To find, among 13 crystals of four elements, the one with a mean nearest-neighbour distance of 2.26 Å, within 0.02 Å, I calculated the candidates one by one using LDA in SIESTA 5.4.2. The mean atomic mass was known beforehand for all candidates, and I have listed it in the table below.

| candidate | mean atomic mass (u) |
|---|---|
| BaSiSO6 (F-43m) | 32.6 |
| Al2GaInO6 (Cm) | 33.5 |
| Sc2Al3In3N8 (Cmm2) | 39.2 |
| NbAlSiC (P-3m1) | 40.0 |
| Zr2Si3GeN8 (C2/m) | 32.2 |
| GaIn2As2N (Imm2) | 77.2 |
| Ta3Ge2Pb3C4 (P3m1) | 113.1 |
| AlGaInP3 (Imm2) | 50.7 |
| Ti2AlAgO6 (P4/mmm) | 32.7 |
| HfGeSn2N4 (Cm) | 68.1 |
| ZnCdSeS (P3m1) | 72.2 |
| AlInAsP (Pm) | 61.9 |
| CoNiPt2Si4 (Pm) | 77.5 |

Earlier results for crystals of four elements show that those with a higher mean atomic mass mostly have a larger mean nearest-neighbour distance, and I used this to guide the choice.

I started with ZnCdSeS, whose mean nearest-neighbour distance came out at 2.43 Å. Being too high, the result pointed to a crystal with a lower mean atomic mass. That was AlGaInP3, at 50.7 u, with a result of 2.39 Å. That is too high, so next I took a crystal with a lower mean atomic mass: Al2GaInO6, whose mean atomic mass is 33.5 u. It gave 1.84 Å. On a straight line through the previous two points the target falls at a mean atomic mass of about 46.6 u. Taking the nearest candidate left, NbAlSiC (40.0 u), gave 2.27 Å. That matches 2.26 Å, so this crystal is the one the search was after.